The question is which of 12 crystals of space group I4/mmm that contain aluminium has a maximum zone-centre phonon frequency without LO shift of 362 cm⁻¹, within 6 cm⁻¹. The maximum zone-centre phonon frequency without LO shift is calculated for one candidate at a time with PBE in GPAW 26.7.0. Below, the candidates are listed with their volume per atom, taken from earlier calculations.

| candidate | volume per atom (Å³) |
|---|---|
| TiAl3 | 15.940 |
| Al2Ru | 14.055 |
| AlAu2 | 17.069 |
| SrAl4 | 22.415 |
| TaAl2Cu | 15.640 |
| TaAl2Pt | 15.980 |
| Al3Mo | 15.215 |
| AlGa3 | 18.291 |
| AlNi2Se2 | 17.669 |
| TaAl3 | 15.978 |
| Cr2Al | 12.612 |
| TiTaAl2 | 16.437 |

For crystals of space group I4/mmm that contain aluminium, earlier results suggest that a larger volume per atom mostly goes with a lower maximum zone-centre phonon frequency without LO shift, and the choice of candidates follows this.

The calculation for AlGa3, the first candidate, gives 193 cm⁻¹. Below target. The next choice is Cr2Al, with a smaller volume per atom of 12.612 Å³, giving 381 cm⁻¹. A linear estimate from the last two results gives a volume per atom of about 13.186 Å³. The closest remaining candidate is Al2Ru (14.055 Å³). Its result is 439 cm⁻¹. Against the tendency, Al2Ru moved the value away from the target. Volume per atom is clearly not all that counts. I continue. Since the value is too high, a larger volume per atom is needed. TiTaAl2 has 16.437 Å³ and gives 315 cm⁻¹. A straight line through the last two results puts the target at a volume per atom of about 15.534 Å³. Of those left, TaAl2Cu comes nearest (15.640 Å³). It gives 334 cm⁻¹. The last two results, on a straight line, call for a volume per atom near 14.465 Å³. Al3Mo comes closest with 15.215 Å³ and gives 366 cm⁻¹. With this, the crystal that meets the target of 362 cm⁻¹ is found, and the search ends.